**Search over biaxial strain in the (001) plane for a chosen band gap of B4PN3 (Cm)**

This section searches for the biaxial strain in the (001) plane at which B4PN3 (Cm) has a band gap of 1.22 eV, within 0.03 eV. The runs use PBEsol in Quantum ESPRESSO 7.5. Results are available for -1.5, -0.75, 0, +0.75 and +1.5 %, and nowhere in between.

The search opens with a run at 0 %, which gives 1.07 eV. The value is below the target. With only one run, the direction is not yet known, so +1.5 % is tried next and gives 1.39 eV. By a linear estimate from the last two runs, the target lies at about +0.70 %. Running at +0.75 %, the nearest available setting, gives 1.23 eV. Since this lies within the tolerance of the target, no further runs are needed.